## Screening films with (110) faces that contain molybdenum for a given work function

Candidates: 10 films with (110) faces that contain molybdenum. Wanted: a work function of 4.341 eV, allowing 0.050 eV. Each is calculated in turn with r2SCAN in VASP.

Mean nearest-neighbour distance for each candidate, from earlier calculations:

\begin{tabular}{lrrr}
\hline
candidate & crystal structure & film & mean nearest-neighbour distance (Å) \\
\hline
ZrAlMoN3(110) & I4mm & 6.5 Å & 2.03 \\
WMo2(110) & I4/mmm & 8.9 Å & 2.66 \\
V2RuMo(110) & Heusler & 8.5 Å & 2.53 \\
Mo6C5(110) & C2/m & 8.8 Å & 2.00 \\
TiMoN(110) & I4\_1md & 5.9 Å & 1.98 \\
RuMoSi(110) & half-Heusler & 10.2 Å & 2.44 \\
Ta2W2Mo3(110) & C2/m & 8.7 Å & 2.64 \\
Nb2Mo3(110) & I4/mmm & 9.0 Å & 2.68 \\
WMo(110) & CsCl type & 17.8 Å & 2.70 \\
W3Mo4(110) & C2/m & 4.3 Å & 2.48 \\
\hline
\end{tabular}

Earlier results for films with (110) faces that contain molybdenum show that those with a larger mean nearest-neighbour distance mostly have a larger work function. Used this to choose the next candidate.

Began with Mo6C5(110) and got 3.978 eV.

Going to a larger mean nearest-neighbour distance because the value is too low: ZrAlMoN3(110), mean nearest-neighbour distance 2.03 Å, result 2.982 eV.

Against the rule of thumb, ZrAlMoN3(110) ends up further from the target. Evidently the mean nearest-neighbour distance alone does not decide it. Continuing the search. Since the last result is too low, tried Nb2Mo3(110) (a larger mean nearest-neighbour distance, 2.68 Å) and got 4.438 eV.

Linear estimate from the last two results: target near a mean nearest-neighbour distance of 2.64 Å. Closest remaining candidate is Ta2W2Mo3(110) (2.64 Å). Result: 4.489 eV.

The result for Ta2W2Mo3(110) moved away from the target, against the rule of thumb, so mean nearest-neighbour distance is not all that counts. Carrying on. Going to a smaller mean nearest-neighbour distance because the value is too high: W3Mo4(110), mean nearest-neighbour distance 2.48 Å, result 4.330 eV.

This is the crystal sought (target 4.341 eV). Search stopped after five runs.